### Setting share of Hg replaced by Mg to reach a chosen density in HgTe (zinc blende)

This brief records a search for the share of Hg replaced by Mg that brings the density of HgTe (zinc blende) to 6.824 g/cm³, to within 0.200 g/cm³, using r2SCAN as implemented in the unnamed plane-wave code. The runs were restricted to 0, 25, 50, 75 and 100 %, and no other settings can be evaluated.

The first run, at 50 %, gives 5.758 g/cm³.
A second run is needed to find the direction, the first value being too low. It is made at 75 % and gives 4.758 g/cm³.
On a linear estimate from the last two runs, about 23 % is required. The run at 25 %, closest to this, gives 6.730 g/cm³.
With this result inside the tolerance, the search stops.